Using PBEsol in VASP, I look for the biaxial strain in the (0001) plane at which the minimum optical phonon frequency of CdAs2O6 (P-31m) equals 120.57 cm⁻¹, within 0.60 cm⁻¹. You can choose among 0, +1, +2 and +3 %, since these are the settings at which runs can be done.

Starting at +1 %, I obtain 130.02 cm⁻¹. Too high, but from one point I do not know which way to move. A second run at +2 % gives 125.52 cm⁻¹. By a straight line through the two most recent points, the target lies at about +3.1 %. At +3 %, the closest setting I can use, I get 120.74 cm⁻¹. Close enough: the search finishes here, after three runs in total.